### Finding a crystal with the wanted longitudinal speed of sound among crystals that contain silicon

I was looking for one among 11 crystals that contain silicon with a longitudinal speed of sound of 4.3 km/s, to within 0.1 km/s. Each candidate was calculated in turn in UPET 0.3.1 using PET-MAD-S 1.6. Here is the mean atomic mass for each candidate, which was known beforehand.

\begin{tabular}{lr}
\hline
candidate & mean atomic mass (u) \\
\hline
Si4GeSn5 (R3m) & 77.9 \\
SiC (P6\_3mc) & 20.0 \\
SiGe4SnN8 (I-4) & 39.2 \\
Hf2SiGe3N8 (Pm) & 51.1 \\
HfTiSiC (Pmc2\_1) & 66.6 \\
TiWSiC (R3m) & 68.0 \\
Mg8Si3Ge (Pm-3m) & 29.3 \\
TiW2Si5Ge (I4mm) & 69.8 \\
BaSrSi2N4 (Cmc2\_1) & 42.1 \\
HfTaSiC (R3m) & 99.9 \\
Si3Ge5Sn4 (Cm) & 76.9 \\
\hline
\end{tabular}

Earlier results for crystals that contain silicon showed that those with a higher mean atomic mass mostly had a lower longitudinal speed of sound, so I used that to guide the choice.

The search began with TiWSiC, for which I got 6.1 km/s. The result was above the target, so the next candidate needed a higher mean atomic mass. I chose Si4GeSn5 (77.9 u), which gave 4.4 km/s. Since that was close enough to 4.3 km/s, this crystal was the one sought.